Among 11 crystals of 5 elements, the workflow seeks one with a formation energy within 0.1000 eV/atom of -2.1996 eV/atom, calculating the formation energy with PBEsol in VASP 6.6.1 for one candidate at a time.

The following mean nearest-neighbour distances come from earlier calculations on the candidates.

```
candidate,structure,mean nearest-neighbour distance (Å)
KSrZrNbO6,P4_2/mmc,2.1684
Cs3KIBrCl2,P4/mmm,3.4798
CdCu2PbTeS3,Cm,2.3828
HfTiNbVSi8,Amm2,2.4891
ZrHf2Ti3Al2Ni,Pm,2.6589
SrHfTaNbO8,Cm,1.9645
Cu2HgPbSeS3,Cm,2.3605
HfIn4Si2GeO14,Cm,1.7992
GaIn5Sb3As2P,Pm,2.6202
NaTaNbAgO6,R3,2.0030
Ga2In6Te6SeS,P1,2.8793
```

The choice is guided by earlier results for crystals of 5 elements: a larger mean nearest-neighbour distance there mostly comes with a higher formation energy. Run 1: HfTiNbVSi8, giving -0.5323 eV/atom. The result lies above the target, so the search moves to a smaller mean nearest-neighbour distance. HfIn4Si2GeO14, at 1.7992 Å, gives -2.2378 eV/atom. This crystal is the match, found after two runs.